This search asks which pressure gives WB (Cmcm) a lattice parameter a of 3.137 Å, with a tolerance of 0.003 Å. The answer comes from a series of calculations with r2SCAN in VASP. Only 0, 5, 10 and 20 GPa are available as settings for the runs, and any answer must be chosen from among them.

Our first calculation, at 0 GPa, yields 3.165 Å.

Since the result so far is too high and since pressure usually shortens the lattice parameters, the sensible next step is 5 GPa. Running it gives 3.151 Å.

Using a straight line through the last two points, we estimate that the target lies at about 10.0 GPa. The run at 10 GPa, the nearest available setting, yields 3.137 Å.

This is close enough to 3.137 Å to count as a match, so no further runs are needed. In total we made three runs.

For reference, here are all of these runs again, in the order they were made.

| pressure (GPa) | a (Å) |
|---|---|
| 0 | 3.165 |
| 5 | 3.151 |
| 10 | 3.137 |